### Finding the biaxial strain in the (010) plane that gives AgHgAsS3 (Cc) a target volume per atom

Here we search for the biaxial strain in the (010) plane that brings the volume per atom of AgHgAsS3 (Cc) to 22.48 Å³ within 0.04 Å³, using r2SCAN in VASP 6.6.1. Our choice is restricted to -1.6, -0.8, 0, +0.8 and +1.6 %, because these are the only settings at which a run can be done.

At 0 %, the starting point, the result is 22.69 Å³. The value so far is too high. Since stretching a crystal usually gives it more volume, the next run uses -1.6 %, which gives 22.25 Å³. Drawing a straight line through the last two points, we expect the target at about -0.76 %. At -0.8 %, the nearest setting we can use, the result is 22.47 Å³. This matches the target of 22.48 Å³ within the tolerance, so the search stops after three runs.